This section determines the thickness of a film with (11-20) faces at which the surface energy of TaN (WC type) reaches 2.06 J/m², within 0.01 J/m², using SevenNet-0 calculations in SevenNet. Runs can be carried out at 4.4, 5.9, 7.3 and 8.8 Å, and at no other setting.

The opening run is made at 4.4 Å and gives 2.12 J/m². The value from the first run, made at the end of the available range, is too high. The search accordingly moves to the settings that remain on one side, beginning with 5.9 Å, which gives 2.06 J/m². This value lies within the tolerance of the target, so the search stops here.